Finding the pressure that gives Cd4SeS3 (P3m1) a chosen lattice parameter c

I want to find the pressure at which Cd4SeS3 (P3m1) has a lattice parameter c of 13.52 Å, within 0.03 Å. For this I use PET-OMat-S in UPET. The runs I have available cover 0, 2, 4 and 8 GPa and nothing in between.

The first run, at 0 GPa, gives 13.84 Å. The value so far is too high. Since pressure usually shortens the lattice parameters, I move to 4 GPa, which gives 13.54 Å. That meets the target 13.52 Å within the tolerance, and I stop.